Which of these 9 crystals of space group R-3m reaches a volume per atom of 10.90 Å³, within 0.60 Å³? Candidates are calculated singly with HSE06 in VASP 6.6.1. Each candidate's mean atomic mass is available from the start:

```json
[
  {"candidate": "BaSiF6", "mean atomic mass (u)": 34.9},
  {"candidate": "LiN3", "mean atomic mass (u)": 12.2},
  {"candidate": "ScCuSe2", "mean atomic mass (u)": 66.6},
  {"candidate": "YGaN2", "mean atomic mass (u)": 46.7},
  {"candidate": "Pb2TeS", "mean atomic mass (u)": 143.5},
  {"candidate": "AlAuS2", "mean atomic mass (u)": 72.0},
  {"candidate": "InAuS2", "mean atomic mass (u)": 94.0},
  {"candidate": "SrGe2PbO6", "mean atomic mass (u)": 53.6},
  {"candidate": "Sn2TeS3", "mean atomic mass (u)": 76.9}
]
```

Earlier results for crystals of space group R-3m show that a higher mean atomic mass mostly goes with a larger volume per atom. This guides the choice.

Candidate 1 is YGaN2, which gives 11.85 Å³.

The result is above the target, so we move to a lower mean atomic mass and take BaSiF6, at 34.9 u. Result: 13.28 Å³.

The value for BaSiF6 is further off than before, against the rule of thumb. Mean atomic mass is not all that matters, and the search continues. To bring the value down, we choose a lower mean atomic mass. LiN3 has 12.2 u and gives 11.17 Å³.

This is the crystal sought, found after three runs.